**A search over biaxial strain in the (110) plane for a chosen mean nearest-neighbour distance of BaCaTi2O6 (P4/mmm)**

This search concerned the biaxial strain in the (110) plane needed for BaCaTi2O6 (P4/mmm) to reach a mean nearest-neighbour distance of 2.0989 Å, within 0.0020 Å. The mean nearest-neighbour distance was calculated with LDA, using Quantum ESPRESSO. Only the settings -2.4, -1.2, 0, +1.2 and +2.4 % were available for the runs.

A first run was made at 0 % and gave 2.0787 Å.

At this stage the result was too low. It is known that stretching a crystal usually moves its atoms apart, so the search moved to +1.2 %. There the value was 2.0885 Å.

A straight line through the last two runs reached the target at about +2.5 %. The nearest available setting was +2.4 %, which gave 2.0985 Å.

This was within the tolerance, and the search ended there.